For Zn2CdSeS2 (I-4m2), the question was at which strain along [100] under uniaxial stress its volume per atom would equal 23.245 Å³, within 0.010 Å³. It was answered with optB88-vdW calculations run in CP2K. The settings open to the runs were limited to -1, 0, +1 and +2 %.

The search began at 0 %, which gave 23.327 Å³. The last value was too high. The next setting, −1 %, was taken from the side indicated by the fact that stretching a crystal usually gives it more volume, and the run gave 23.239 Å³. This met the target within the tolerance. In all, two runs were made. Interpolating between the runs put exactly 23.245 Å³ at about −0.93 %.